We want the biaxial strain in the (001) plane at which Si5GeN8 (Pm) has a minimum direct gap of 4.167 eV, give or take 0.007 eV, and find it with GFN1-xTB in tblite. The runs are restricted to -1.5, -0.75, 0, +0.75 and +1.5 %. No other settings can be used.

The search begins with a run at 0 %, giving 4.113 eV. That is too low, and a single run does not show which way to go, so a second run is made at -0.75 %. It gives 4.164 eV. That is within the tolerance, and the search is complete.